Finding the biaxial strain in the (0001) plane that gives BN (wurtzite) a target band gap

I searched for the biaxial strain in the (0001) plane that gives BN (wurtzite) a band gap of 5.151 eV, accepting a deviation of 0.010 eV. All runs used PBE with GPAW. It should be said that the calculations are restricted to -2.25, -1.5, -0.75 and 0 %.

At 0 %, the calculation gives 5.215 eV. With the first run at the end of the available range giving a value that is too high, all remaining settings lie on one side of it. Of these, −0.75 % is tried next and gives 5.150 eV. This lies within the tolerance, so the search ends here.